Goal: find the biaxial strain in the (0001) plane at which Mg2AsI (R3m) has a maximum zone-centre phonon frequency without LO shift of 354 cm⁻¹ within 1 cm⁻¹, using LDA calculations in SIESTA. Sampling is restricted to -3, -1.5, 0, +1.5 and +3 %, with nothing in between.

Starting at 0 % yields 349 cm⁻¹. One point cannot show which way raises the value, so a second run is made at −1.5 %: 354 cm⁻¹. The target of 354 cm⁻¹ is met within the tolerance, and the search is complete after two runs.